Tuning the volume per atom of SnSb2Te2Se2 (R3m) by strain along [1-100] under uniaxial stress

Aim: to find the strain along [1-100] under uniaxial stress at which the volume per atom of SnSb2Te2Se2 (R3m) reaches 30.02 Å³, within 0.01 Å³. Method: rev-vdW-DF2 calculations in VASP 6.6.1. Only the settings 0, +1, +2 and +3 % are available for the calculations.

The first run is made at +2 % and gives 29.92 Å³.

At this stage the result is too low, and stretching a crystal usually gives it more volume. Setting +3 % is therefore run next. It gives 30.02 Å³.

The value is within the tolerance, which ends the search after two runs.